Looking through crystals with the wurtzite structure for the right lattice parameter a

My goal was to find, among 13 crystals with the wurtzite structure, one whose lattice parameter a comes to 4.1816 Å within 0.0700 Å. I ran SevenNet-l3i5+D3(BJ) calculations in SevenNet for one candidate at a time. I already had the mean atomic mass for all of them:

| candidate | mean atomic mass (u) |
|---|---|
| GaP | 50 |
| InAs | 95 |
| BeO | 13 |
| AlN | 20 |
| CdS | 72 |
| BeSe | 44 |
| AlP | 29 |
| InSb | 118 |
| ZnS | 49 |
| AlSb | 74 |
| CuH | 32 |
| GaSb | 96 |
| BN | 12 |

For crystals with the wurtzite structure, previous results suggest that a higher mean atomic mass tends to mean a larger lattice parameter a, and I picked candidates accordingly.

The first crystal I calculated was GaP, which gave 3.8408 Å. That was too low. I tried CdS next, with a mean atomic mass of 72 u, which is higher, and found 4.1478 Å. That makes this the crystal I was after, matching 4.1816 Å closely enough.